Which pressure brings the change in volume per atom of Mg2TiO4 (spinel) to -3.0 %, within 0.2 %? The answer is sought with PET-OMAD-S in UPET. Calculations are available only at the following settings: 2.5, 5, 7.5 and 10 GPa.

The first run, at 7.5 GPa, gives -4.2 %. Since the result is too low and one run cannot tell the direction, a second run follows at 10 GPa. It gives -5.4 %.

The linear estimate from the last two runs is about 5.0 GPa. We take 5 GPa, the nearest setting available, and obtain -3.0 %. That falls within the tolerance, which ends the search. It took three runs in total.